We determine the shear strain between [010] and [001] at which the band gap of Ge4Te3Se (Cm) reaches 0.22 eV to within 0.01 eV, using r2SCAN calculations in VASP 6.6.1. Runs are available exclusively at 0, +1.8, +3.6 and +5.4 %, and no intermediate settings were examined.

The first calculation, at 0 %, gives 0.45 eV.

With the extreme setting yielding an excessive value in the first run, the remaining candidates all lie on a single side. The subsequent calculation at +3.6 % returns 0.33 eV.

From a linear estimate through the last two points, the target should lie at roughly +6.9 %. At +5.4 %, the closest available setting, we obtain 0.21 eV.

This value meets the target within the tolerance, and no further calculations are required.